At which strain along [11-20] under uniaxial stress does the mean nearest-neighbour distance of SiC (P-6m2) reach 1.781 Å, within 0.001 Å? We answer this with rev-vdW-DF2 calculations in Quantum ESPRESSO. Runs are possible only at -3, -2, -1 and 0 %.

We start at 0 %. The result is 1.789 Å. The last result is too high, and stretching a crystal usually moves its atoms apart. The next setting is -2 %. It yields 1.774 Å.

A linear estimate from the last two runs puts the target near -1.1 %. We run at -1 %, the closest setting, and get 1.781 Å. This meets the target. At -1 % the value is 1.781 Å. The search took three runs.